## Selecting one of the crystals of space group P6/mmm by its bulk modulus

The question here is which of 9 crystals of space group P6/mmm has a bulk modulus of 271 GPa, to within 10 GPa. I calculated the bulk modulus of the candidates one after another with PET-OMAD-S, using UPET. Earlier calculations provide the mean nearest-neighbour distance for each of the candidates. These values are collected in the table below.

| candidate | mean nearest-neighbour distance (Å) |
|---|---|
| NbMoB4 | 1.982 |
| SrIn2 | 3.109 |
| HfNbB4 | 2.016 |
| RbIn3Se2 | 3.132 |
| LuCo3B2 | 2.178 |
| ZrBe5 | 2.240 |
| LiPt5 | 2.689 |
| TaB2 | 1.996 |
| CaMg10Cd | 3.058 |

I chose candidates using a trend seen in earlier results for crystals of space group P6/mmm: those with a larger mean nearest-neighbour distance mostly have a lower bulk modulus.

The search opened with SrIn2, which yielded 28 GPa.

The result lies below the target, which calls for a smaller mean nearest-neighbour distance. I took NbMoB4, at 1.982 Å, and its calculation gave 267 GPa.

This crystal is therefore the one I was looking for.